Using PBE in FLEUR, we calculate the minimum direct gap of 9 crystals with the rock-salt structure one by one until one reaches 2.12 eV within 0.09 eV. All calculations use structures relaxed with PBEsol.

The mean atomic mass of each candidate is already known:

| candidate | mean atomic mass (u) |
|---|---|
| BaS | 84.7 |
| SrS | 59.8 |
| BaSe | 108.2 |
| MgS | 28.2 |
| SrTe | 107.6 |
| NaF | 21.0 |
| NaBr | 51.4 |
| KBr | 59.5 |
| CaS | 36.1 |

The choice is guided by earlier results for crystals with the rock-salt structure: there, a higher mean atomic mass mostly means a smaller minimum direct gap.

We start with NaF. Its minimum direct gap comes out as 6.33 eV. Since the value is too high, we pick BaSe, whose mean atomic mass is higher at 108.2 u. The result is 2.16 eV. With the target, 2.12 eV, met, this is the crystal sought. The search ends after two runs.